### Finding the strain along [110] under uniaxial stress that gives SnO2 (rutile) a chosen mean nearest-neighbour distance

The aim here is to find the strain along [110] under uniaxial stress at which the mean nearest-neighbour distance of SnO2 (rutile) reaches 2.1017 Å, to within 0.0004 Å. This was done with calculations using rVV10 in VASP 6.6.1. The calculations were limited to the settings -0.8, 0, +0.8 and +1.6 %. Any answer therefore refers to one of these values rather than to a point in between.

A first run was made at 0 %, and the result is 2.0952 Å. It is known that stretching a crystal usually moves its atoms apart. As the result up to this point was too low, this pointed towards +0.8 %, which gave 2.1015 Å. As this falls within the tolerance, no further runs were needed.